# Candidates among crystals with the cubic Laves structure for a chosen maximum zone-centre phonon frequency without LO shift

The aim is to find which of 12 crystals with the cubic Laves structure has a maximum zone-centre phonon frequency without LO shift of 269.19 cm⁻¹, to within 7.00 cm⁻¹. The maximum zone-centre phonon frequency without LO shift is calculated for one candidate at a time with PBEsol in Quantum ESPRESSO.

Previously calculated values of the mean nearest-neighbour distance are as follows for each candidate.

| candidate | mean nearest-neighbour distance (Å) |
|---|---|
| SrIr2 | 2.857 |
| V2W | 2.587 |
| HfIr2 | 2.737 |
| SrPd2 | 2.908 |
| HfNi2 | 2.554 |
| BaPt2 | 2.955 |
| LaAl2 | 3.013 |
| MgCu2 | 2.589 |
| ScNi2 | 2.546 |
| ZrW2 | 2.833 |
| LaIr2 | 2.857 |
| LaPt2 | 2.895 |

Earlier results for crystals with the cubic Laves structure show that those with a larger mean nearest-neighbour distance mostly have a lower maximum zone-centre phonon frequency without LO shift, which guides the choice of candidate.

The search starts with SrPd2, which gives 227.38 cm⁻¹. Too low, so ZrW2 is chosen next for its smaller mean nearest-neighbour distance of 2.833 Å. Its result is 268.97 cm⁻¹. This is the crystal that matches 269.19 cm⁻¹, so the search finishes here.